# A crystal with a set formation energy, sought among crystals that contain nitrogen

Sought: which of 12 crystals that contain nitrogen has a formation energy of −1.65 eV/atom, within 0.05 eV/atom. The formation energy is calculated with PET-OMat-S in UPET 0.3.1, one candidate at a time. The candidates and their mean nearest-neighbour distance, taken from earlier calculations:

```
candidate     structure  mean nearest-neighbour distance (Å)
NbWCN                Pm                               2.0564
ScAl2N3            Immm                               2.0547
Zr3Hf2N5           R-3m                               2.2649
HfTi2N3           P-3m1                               2.1677
Hf3Si3N8             C2                               1.8050
YAl5N6             C2/m                               2.0050
HfSiN2            P-6m2                               2.1327
NbMoN2             R-3m                               2.1848
YSc8Ga2InN12       C2/m                               2.2277
YAl2BN4              Pm                               1.7175
Zr4NbN5            Immm                               2.2738
YSc2AlN4         I4/mmm                               2.1565
```

Among crystals that contain nitrogen, a larger mean nearest-neighbour distance has mostly gone with a lower formation energy in earlier results. The choice is guided by this.

YSc2AlN4 is calculated first. Its formation energy comes out as −1.58 eV/atom. Since the last value exceeds the target, a candidate with a larger mean nearest-neighbour distance is chosen. NbMoN2 (2.1848 Å) gives −0.51 eV/atom. For NbMoN2, the result went the wrong way, contrary to expectation from the mean nearest-neighbour distance. Other factors evidently play a part. The search is continued. To bring the result down, Zr4NbN5 is calculated next, with a larger mean nearest-neighbour distance of 2.2738 Å. It gives −1.64 eV/atom. This crystal is the one sought, and the search ends.